For Ge4Se3S (Pm), we search for the pressure that yields a minimum direct gap of 0.778 eV within 0.010 eV, running rev-vdW-DF2 calculations in VASP. We restrict the runs to 0, 1, 2, 3 and 4 GPa, and no intermediate settings are computed.

A first run at 0 GPa returns 0.986 eV.

With the first run at the edge of the range and its value too high, every remaining candidate lies on one side. The search turns to 2 GPa and obtains 0.877 eV.

A linear estimate places the target at about 3.8 GPa. Taking the nearest available setting, 4 GPa, we obtain 0.785 eV.

This is within the tolerance of the target value, so the search ends.